### Strain along [001] under uniaxial stress as a control on the minimum direct gap of Si2GeN4 (Pm)

Goal: a minimum direct gap of 3.848 eV for Si2GeN4 (Pm), within 0.005 eV, by choice of strain along [001] under uniaxial stress. The runs are done with PBEsol in GPAW. Only the settings -1.6, -0.8, 0, +0.8 and +1.6 % are available for runs.

We start at 0 % and obtain 3.821 eV.
Too low, but a single point does not tell the direction. The second run, at −1.6 %, gives 3.864 eV.
From the last two runs, a linear estimate gives roughly −1.00 %. The nearest setting is −0.8 %, with a result of 3.851 eV.
The value is close enough to the target, so the search ends after three runs.